Determination of the strain along [001] under uniaxial stress that yields a prescribed mean nearest-neighbour distance in Sc7InN8 (P2/m)

Calculations with PBE in VASP are used to find the strain along [001] under uniaxial stress for which Sc7InN8 (P2/m) attains a mean nearest-neighbour distance of 2.232 Å, to within 0.001 Å. The settings considered here are restricted to -3.6, -2.4, -1.2 and 0 %.

The first run, at 0 %, yields 2.250 Å.

It is known that stretching a crystal usually moves its atoms apart. With the current value too high, the calculation was therefore repeated at -1.2 %, which yielded 2.244 Å.

A straight line through the last two runs reaches the target at about -3.6 %. The nearest available setting, -3.6 %, gives 2.232 Å.

This lies within the tolerance, and the search was concluded after three runs.